## Dependence of the density of RuSi (WC type) on share of Ru replaced by Mo

Calculations with PET-OMat-S in UPET 0.3.1 are used to find the share of Ru replaced by Mo at which RuSi (WC type) has a density of 6.94 g/cm³, within 0.05 g/cm³. Calculations can be carried out at 0, 25, 50, 75 and 100 % and at no other settings.

The first run, at 0 %, gives 7.91 g/cm³. 50 % was chosen next and gave 7.44 g/cm³. It was selected because the first run, made at an extreme setting, gave a value that was too high, which leaves only the settings on one side.

As the last step fell short, the search continues in the same direction at 100 %, where 6.97 g/cm³ is found. This meets the target: at 100 %, a value of 6.97 g/cm³ is obtained.